The following question is considered: at which biaxial strain in the (0001) plane is a density of 8.438 g/cm³ obtained for NbFe2 (P6_3/mmc), within 0.020 g/cm³? It is answered by calculations with PET-OMat-S in UPET 0.3.1. The settings open to calculation are restricted to -1, 0, +1 and +2 %.

The starting point is 0 %, for which 8.662 g/cm³ is found. The value obtained so far is too high. Since stretching a crystal usually lowers its density, the next run is made at +1 %, which gives 8.544 g/cm³. A linear estimate from the last two runs places the target at about +1.9 %. The run is therefore made at +2 %, the nearest available setting, and yields 8.442 g/cm³. Since this falls within the tolerance, the search is complete, three runs having been made.